The question here is which biaxial strain in the (001) plane sets the volume per atom of K2NaCl3 (I4/mmm) to 28.392 Å³, within 0.070 Å³, and we answer it with PBE calculations in GPAW. Only the settings -3, -2, -1 and 0 % are open to calculation.

The first run, at −1 %, gives 28.830 Å³. So far the result is too high, and stretching a crystal usually gives it more volume. The search therefore continues with −3 % and obtains 27.891 Å³. Drawing a straight line through the last two results, we expect the target at about −1.9 %. The nearest setting, −2 %, yields 28.359 Å³. This lies within the tolerance of the target, so the search ends.